Finding the strain along [010] under uniaxial stress that gives HfTiO4 (C2/m) a set density

Find, with PBEsol in VASP, the strain along [010] under uniaxial stress that gives HfTiO4 (C2/m) a density of 6.434 g/cm³ within 0.005 g/cm³. The search is restricted to the settings -1.5, 0, +1.5 and +3 %.

The first run, at 0 %, gives 6.408 g/cm³. The current value is too low. As stretching a crystal usually lowers its density, -1.5 % is the setting to try next. It gives 6.433 g/cm³. This lies within the tolerance. Done after two runs.